GaP (wurtzite): strain along [11-20] under uniaxial stress needed for a given density

Goal: find the strain along [11-20] under uniaxial stress at which the density of GaP (wurtzite) reaches 3.988 g/cm³, within 0.004 g/cm³. Calculated with rVV10 in VASP. Settings are limited to -1.2, 0, +1.2 and +2.4 %. Other values cannot be run.

Initial setting 0 %. Got 3.958 g/cm³. −1.2 % is next, because stretching a crystal usually lowers its density and the value so far is too low. It gives 3.987 g/cm³. That is within the tolerance. We stop here.